At which biaxial strain in the (100) plane does the minimum direct gap of YB3O6 (Ibam) come to 4.957 eV, to within 0.010 eV? This is answered here by LDA calculations using CP2K 2026.2. Prior to these calculations, all structures were relaxed using r2SCAN. Calculations are available only at the settings -2.4, -1.2, 0, +1.2 and +2.4 %.

At 0 %, a value of 5.017 eV is obtained.

This is too high. Since one run does not show which direction to take, a second run is made at −1.2 %, giving 5.086 eV.

The last two runs, joined by a straight line, put the target at roughly +1.0 %. The run is made at +1.2 %, the nearest available setting, and gives 4.955 eV.

The result agrees with the target, 4.957 eV, to within the tolerance. The search is therefore stopped.